Goal of this workflow: a maximum atomic spin moment of 4.022 μB (within 0.006 μB) for Mn2TeSe (P-6m2), reached by adjusting the biaxial strain in the (0001) plane. Each run is a PBEsol calculation in VASP 6.6.1. Structure relaxation was done in an earlier step, using PBE. Calculations are possible at -2.4, -1.2, 0, +1.2 and +2.4 %, and at no other settings.

Running at 0 % first, we obtain 3.973 μB.

This is too low. To find out which way the value moves, we make a second run at -2.4 % and get 3.907 μB.

We reverse the direction of the search and run at +2.4 %. There the value is 4.020 μB.

This is within the tolerance of the target, so the search stops here.